The question is which share of Ga replaced by Al brings the mean nearest-neighbour distance of Ga2PbO4 (Ama2) to 1.839 Å, within 0.002 Å. It is answered with LDA in SIESTA 5.4.2. Values are available at 0, 25, 50, 75 and 100 %. Other settings have no entries.

The first run, at 0 %, gives 1.907 Å. The first result, from an end setting, was too high. Settings on one side are all that is left. We try 25 % next. The result is 1.879 Å. A linear estimate places the target at about 61 %. So the next run is at 50 %, which gives 1.851 Å. The direction is right, but the step was too small. A run at 75 % gives 1.844 Å. Drawing a straight line through the last two results puts the target near 93 %. The closest setting we can use is 100 %. The result is 1.838 Å. This matches the target of 1.839 Å within the tolerance. The search stops after five runs.

The table below lists all runs described above, in the order they were made.

```
share replaced (%)	mean nearest-neighbour distance (Å)
0	1.907
25	1.879
50	1.851
75	1.844
100	1.838
```